This section searches 8 crystals that contain zinc for one with a maximum zone-centre phonon frequency without LO shift of 199.68 cm⁻¹ within 7.00 cm⁻¹. Each candidate's maximum zone-centre phonon frequency without LO shift is calculated in turn with SevenNet-l3i5, using SevenNet. The mean atomic mass is already known for every candidate and is listed below.

| candidate | mean atomic mass (u) |
|---|---|
| Zn3CdO4 (Cm) | 46.57 |
| MgZnCdS3 (P3m1) | 49.71 |
| SrZn2Ga2 (P4/nmm) | 71.57 |
| ZnCd5Se5S (Pm) | 87.86 |
| MgZn2SeS2 (P3m1) | 49.69 |
| ZnCdTeSe (P3m1) | 96.09 |
| Rb2ZnPtCl6 (P-3m1) | 64.41 |
| Zn5TeSe3S (Imm2) | 72.35 |

Earlier results for crystals that contain zinc show that those with a higher mean atomic mass mostly have a lower maximum zone-centre phonon frequency without LO shift, and this guides the choice of candidates. Starting with Zn3CdO4 gives a maximum zone-centre phonon frequency without LO shift of 508.30 cm⁻¹. The result lies above the target. The next choice, ZnCd5Se5S, has a higher mean atomic mass of 87.86 u and gives 247.94 cm⁻¹. Drawing a straight line through the two latest results gives a mean atomic mass of about 95.51 u. ZnCdTeSe, with 96.09 u, is the nearest of those remaining and gives 175.12 cm⁻¹. On the basis of the search rule and the values obtained, the required mean atomic mass lies between 87.86 u and 96.09 u. None of the candidates not yet calculated has a mean atomic mass in this interval, and the search therefore stops here. The nearest value obtained was 175.12 cm⁻¹, for ZnCdTeSe.